To find which of 8 crystals of space group P4mm reaches a density of 6.13 g/cm³ within 0.06 g/cm³, the candidates are calculated one by one with r2SCAN+D3(BJ) in VASP 6.6.1.

For all candidates, the known mean atomic mass is given in the following table.

```
candidate  mean atomic mass (u)
MgSn5O6                   59.49
MgHfO3                    50.16
CuSn5O6                   62.76
CuSnO2                    53.56
ZnSnO2                    54.02
ZnSn5O6                   62.91
MgSnO3                    38.20
MgGeO3                    28.99
```

Among crystals of space group P4mm, a higher mean atomic mass has mostly gone with a higher density in earlier results, and the choice of candidates follows this. A first calculation for MgGeO3 yields 4.35 g/cm³. The result is too low, so the next candidate should have a higher mean atomic mass: MgSn5O6, at 59.49 u, which gives 5.71 g/cm³. Since the value is too low, a crystal with a higher mean atomic mass is chosen next. This is ZnSn5O6, with 62.91 u, and it gives 6.10 g/cm³. The tolerance is satisfied, which identifies this crystal as the one the search was looking for.